## The c-axis Drude plasma energy of crystals of space group P4/mmm that contain molybdenum and selection of a candidate with the target value

Which of 10 crystals of space group P4/mmm that contain molybdenum has a c-axis Drude plasma energy of 2.659 eV, within 0.200 eV, was determined by calculating the c-axis Drude plasma energy of the candidates one by one with PBEsol in VASP 6.6.1. The volume per atom of each candidate, as known from earlier calculations, is listed in the following table.

\begin{tabular}{lr}
\hline
candidate & volume per atom (Å³) \\
\hline
Rh2WMo & 14.36 \\
AlRu2Mo3 & 14.53 \\
Ti3Cu2Mo & 14.48 \\
AlCu2Mo3 & 13.89 \\
TaW2Mo3 & 15.79 \\
Ta3Mo & 16.99 \\
Ta2WMo3 & 16.09 \\
Ti2NiMo & 14.22 \\
WMo3 & 15.44 \\
WMo2 & 15.47 \\
\hline
\end{tabular}

Among crystals of space group P4/mmm that contain molybdenum, a larger volume per atom has been found in earlier results to go mostly with a higher c-axis Drude plasma energy, and the selection was guided accordingly.

1. The first candidate was Ti3Cu2Mo, for which a c-axis Drude plasma energy of 3.647 eV was obtained.
2. The result lay above the target. Accordingly, a candidate with a smaller volume per atom was selected, namely Ti2NiMo (14.22 Å³), which gave 4.019 eV.
3. The result for Ti2NiMo moved away from the target, contrary to the rule of thumb, which indicates that the volume per atom is not the only factor. The search was nevertheless continued. A crystal with a smaller volume per atom was required, since the result was too high. For AlCu2Mo3, with 13.89 Å³, the calculation yielded 2.692 eV.

Since this result lies within the tolerance, the search was concluded with this crystal.